The aim is to identify, among 10 crystals of two elements, one with a minimum optical phonon frequency of 98 cm⁻¹ within 3 cm⁻¹. The candidates are calculated one after the other with PBE in Quantum ESPRESSO. For each candidate, the volume per atom has already been calculated. The values are given below.

```
candidate,structure,volume per atom (Å³)
SiGe,Pmma,21.924
LuSi2,P6/mmm,18.214
Ca3In,Fm-3m,32.698
Ga2Pt,antifluorite,18.132
TaMo,Cmmm,16.899
BaF2,fluorite,20.560
TaW2,P-3m1,16.700
TlCl,Cmcm,33.192
CrSi2,fluorite,15.279
NbRu3,Cu3Au type,14.739
```

Earlier results for crystals of two elements show that those with a larger volume per atom mostly have a lower minimum optical phonon frequency. This is used to guide the choice of candidates. For the first candidate, TaMo, the calculation gives 167 cm⁻¹. Since the value exceeds the target, a candidate with a larger volume per atom is chosen, namely BaF2 (20.560 Å³). The calculation yields 165 cm⁻¹. A crystal with a larger volume per atom is needed because the last value is too high. The choice falls on TlCl (volume per atom 33.192 Å³), which gives 21 cm⁻¹. To raise the result, a crystal with a smaller volume per atom is required, and SiGe, with 21.924 Å³, is selected. It gives 99 cm⁻¹. This crystal is therefore the one that was sought, and the search ends.